# The strain along [100] under uniaxial stress at which Al2GaAs2P (Cm) reaches a chosen mean nearest-neighbour distance

This section determines the strain along [100] under uniaxial stress for which Al2GaAs2P (Cm) attains a mean nearest-neighbour distance of 2.410 Å, to within 0.001 Å, using PET-OMAD-S calculations in UPET. Runs can be carried out only at 0, +1.2, +2.4 and +3.6 %, so the answer has to be found among these settings.

As a starting point, a run at 0 % yields 2.395 Å.

So far the value is too low. Since stretching a crystal usually moves its atoms apart, the next setting should lie on the side that corrects this, and +1.2 % was chosen. It gave 2.400 Å.

A straight line through the last two results reaches the target at about +3.6 %. The nearest available setting is +3.6 %, which gives 2.410 Å.

This is close enough to the target to end the search, which took three runs in total.